Among 13 crystals that contain gallium, we look for one whose density equals 5.4 g/cm³ within 0.1 g/cm³. VASP calculates the density at the PBE+D3(BJ) level for one candidate at a time.

The mean atomic mass is known beforehand for each candidate:

| candidate | structure | mean atomic mass (u) |
|---|---|---|
| LiGaSb2Se5 | P3m1 | 79.45 |
| Ga4GeTe7 | P-3m1 | 103.73 |
| AlGa2BAs4 | Pm | 59.62 |
| Ga6In2Se5S3 | P3m1 | 71.19 |
| Ga2In6Se5S3 | P3m1 | 82.46 |
| MnGa2S4 | R3m | 46.09 |
| GaPSe2S2 | P2/m | 53.79 |
| GaAuSeS | Pmm2 | 94.43 |
| GaSb3Te3Se3 | P3m1 | 105.47 |
| Ga3InSeS3 | P3m1 | 62.39 |
| VGaTe4 | P2/m | 105.18 |
| Ga3In5Te3Se5 | Cm | 97.56 |
| GaInAs2 | P-4m2 | 83.60 |

Within crystals that contain gallium, a higher mean atomic mass mostly means a higher density, as earlier results show. This trend steers the selection.

1. The search begins with GaSb3Te3Se3. Its density comes out at 6.0 g/cm³.
2. Above target. Next comes Ga3In5Te3Se5, with a lower mean atomic mass (97.56 u), and the result is 5.5 g/cm³.

That result matches the target within the tolerance, and this crystal is the one the search looks for.